This search concerns 9 crystals that contain oxygen, of which one with a band gap within 0.080 eV of 1.203 eV is to be found. Each candidate is evaluated separately in FLEUR MaX-R8.1 with WC. All structures were relaxed beforehand with PBE+D3(BJ), and these geometries were kept for the present calculations. The mean atomic mass is known for all candidates, as shown in the table.

| candidate | mean atomic mass (u) |
|---|---|
| BiIO (P4/nmm) | 117.29 |
| PbO (Pbcm) | 111.60 |
| BiClO (P4/nmm) | 86.81 |
| CuSnO2 (P4mm) | 53.56 |
| Ti2SiO2 (I-4m2) | 31.16 |
| PtIrO4 (P-3m1) | 75.22 |
| ZnSnO2 (P4mm) | 54.02 |
| Ti2CO2 (I-4m2) | 27.95 |
| LiSbO2 (P3m1) | 40.17 |

The choice of candidates is guided by earlier results for crystals that contain oxygen, in which a higher mean atomic mass mostly goes with a larger band gap. Starting with Ti2CO2, a value of 0.835 eV was obtained. Being below the target, the result points to a higher mean atomic mass. For LiSbO2 (mean atomic mass 40.17 u), the calculation gave 1.242 eV. The result lies within the tolerance, and the crystal is taken as the one that was looked for.